Goal: find the pressure at which the density of SrSc2NbO6 (R32) is 5.04 g/cm³, give or take 0.01 g/cm³. The calculations are done with PBEsol in the unnamed code. Runs can only be done at the following settings: 0, 1.5, 3, 4.5 and 6 GPa.

At 0 GPa, the first calculation gives 4.86 g/cm³. Running 1.5 GPa next gives 4.92 g/cm³. The choice of side comes from the fact that pressure raises the density, and the value before it was too low. From a straight line through the last two points, the target should be at roughly 4.5 GPa. At 4.5 GPa, the nearest setting, we get 5.03 g/cm³. The target of 5.04 g/cm³ is met within the tolerance, and the search ends here.